The aim of this search is to find which of 10 crystals that contain titanium has a formation energy of -2.2059 eV/atom, within 0.0900 eV/atom. The formation energy is calculated with PBE in GPAW for one candidate at a time. The table below lists the candidates together with their mean atomic mass, which is already known.

| candidate | structure | mean atomic mass (u) |
|---|---|---|
| TiSi3O8 | C2/m | 22 |
| Ti3W2Si3 | P6_3/mcm | 74 |
| NaTi2BiO6 | C2/m | 42 |
| CaTiRu2O6 | R32 | 39 |
| HfTiWMoO8 | Pmmm | 53 |
| HfTi2VSi4Ge4 | C222 | 61 |
| TiReSnTe6 | Cm | 124 |
| ScTi4TaGa8 | C2/m | 70 |
| Hf2TiGeO8 | P2 | 50 |
| SrTiSnPbO6 | P4/nmm | 56 |

Earlier results for crystals that contain titanium indicate that a higher mean atomic mass mostly goes together with a higher formation energy. The choice of candidates was based on this.

1. The first candidate is NaTi2BiO6, and its formation energy comes out as -2.3872 eV/atom.
2. As this is below the target, the next candidate is Hf2TiGeO8, whose mean atomic mass of 50 u is higher. Its calculation yields -2.8375 eV/atom.
3. With Hf2TiGeO8, the result moved in the direction opposite to the one suggested by the mean atomic mass. The rule of thumb is thus only approximate, and the search proceeds. With the result too low, ScTi4TaGa8 is chosen next for its higher mean atomic mass of 70 u. It gives -0.4048 eV/atom.
4. The last two results define a straight line that reaches the target at a mean atomic mass of about 55 u. Of the candidates not yet calculated, SrTiSnPbO6 (56 u) is closest, and its result is -2.2144 eV/atom.

With this result the search is complete: this crystal is the one that was looked for, and it took four runs to find it.